The question is which pressure gives Al2GaInN4 (P-6m2) a lattice parameter c of 8.81 Å, within a tolerance of 0.01 Å. Each step is a calculation with r2SCAN, carried out in the unnamed plane-wave code. Runs are available at 0, 2, 4, 6 and 8 GPa and at no other settings.

The first run, at 0 GPa, gives 8.96 Å. So far the result is too high. Physics offers a guide here: pressure usually shortens the lattice parameters. Following that hint, the next run uses 2 GPa and yields 8.91 Å. A linear estimate from the last two runs points to roughly 6.0 GPa, so the next run uses the nearest available setting, 6 GPa, and yields 8.81 Å. That is within the tolerance, so the search ends there, after three runs.

Taken together, the calculations described so far appear in the following table in the order in which they were run.

```
pressure (GPa)  c (Å)
0                8.96
2                8.91
6                8.81
```